To find which of 9 crystals of space group I4/mmm reaches a band gap of 4.12 eV (within 0.20 eV), I ran PBE+D3(BJ) in VASP on one candidate after another. All geometries had been relaxed with PBE before I ran these calculations. The mean atomic mass is already known for every candidate, as listed below.

```
candidate    mean atomic mass (u)
Bi2TeO2                     115.5
CsAuBr3                     113.9
CsAuI3                      142.1
Na2HgO2                      55.7
K5Sr2Sb3                     73.6
Na4Li2CdCl8                  33.5
K5Sr2Bi3                     99.8
K5Sr2As3                     59.5
Na2Li4CdCl8                  31.3
```

Earlier results for crystals of space group I4/mmm suggest that the band gap is mostly smaller when the mean atomic mass is higher. That guided my choice.

1. I began with Bi2TeO2. Its band gap comes out at 0.00 eV.
2. That is too low. The next candidate has a lower mean atomic mass. It is Na2Li4CdCl8, at 31.3 u, and it gives 4.19 eV.

So this is the crystal I was looking for.